The task was to set the share of Mn replaced by Nb so that Mn3Ge (Pm-3n) had a shear modulus of 62.31 GPa, within 1.00 GPa. Calculations with PET-OMat-S in UPET answered it. The answer had to come from runs at 0, 66.7, 83.3 and 100 %. Those were the only settings allowed.

We started at 66.7 %. The result was 74.34 GPa.
The value lay above the target. One run could not tell us which way to move. At 0 %, we got 86.08 GPa.
We had gone the wrong way. We turned back and ran at 100 %. It gave 62.75 GPa.
That fell within the tolerance. No further run was needed.